At which pressure does the band gap of AlGaIn2O6 (R3) reach 2.22 eV, within 0.02 eV? Calculations with PBEsol in VASP are used to find out. No setting other than 0, 3, 6, 9 and 12 GPa is available for a run.

At 0 GPa, the starting point, the result is 2.12 eV. A value too low at the extreme setting leaves settings on one side only. Of these, 6 GPa comes next. Its result is 2.30 eV. The last two runs, joined by a straight line, meet the target near 3.3 GPa. Of the available settings, 3 GPa is closest. It gives 2.21 eV. This is within the tolerance, and the search ends.

For reference, the runs are tabulated below in the sequence in which they were carried out.

```
pressure (GPa)  band gap (eV)
0                        2.12
6                        2.30
3                        2.21
```